# Finding the right formation energy among crystals with the cubic perovskite structure

Calculations with RPA@r2SCAN in VASP, made one candidate at a time, are used to find which of 15 crystals with the cubic perovskite structure reaches a formation energy of −2.4075 eV/atom, within 0.0700 eV/atom. Before any of these values were calculated, the structures were relaxed using r2SCAN. Each candidate comes with a known mean atomic mass, listed here:

| candidate | mean atomic mass (u) |
|---|---|
| BaTiS3 | 56.28 |
| LaAgO3 | 58.96 |
| BaTiO3 | 46.64 |
| LaCuO3 | 50.09 |
| BaRuO3 | 57.28 |
| BaPbO3 | 78.51 |
| BaGeO3 | 51.59 |
| LaAuO3 | 76.78 |
| YCuO3 | 40.09 |
| SrSiO3 | 32.74 |
| SrTaO3 | 63.31 |
| SrVO3 | 37.31 |
| BaSiO3 | 42.68 |
| NiBiO3 | 63.13 |
| SrPbO3 | 68.56 |

The choice is guided by what earlier results show for crystals with the cubic perovskite structure: those with a higher mean atomic mass mostly also have a higher formation energy. The search opens with BaTiS3, and the result is −1.9140 eV/atom. The last result is too high. Going to a lower mean atomic mass means BaTiO3, with 46.64 u, and its result is −3.3584 eV/atom. A linear estimate from the two latest results places the target at about 52.99 u in mean atomic mass. BaGeO3, at 51.59 u, is the closest remaining candidate, giving −2.3608 eV/atom. This is the crystal being sought, so the search ends here.